We look for the biaxial strain in the (0001) plane that brings the volume per atom of Ga8Se5S3 (P3m1) to 22.4 Å³ within 0.1 Å³, calculating with PBEsol+D3(BJ) in GPAW. Within this protocol, a run can be made at each of -1, 0, +1 and +2 %, and at no setting outside this list.

The first run, at 0 %, gives 22.2 Å³. Because stretching a crystal usually gives it more volume, a result that is too low tells us which side to search next. The protocol takes +2 % and obtains 22.8 Å³.

The last two runs, joined by a straight line, point to roughly +0.7 %. The closest setting that can be used is +1 %, and it yields 22.5 Å³. With this the target of 22.4 Å³ is met within the tolerance, and the search is complete.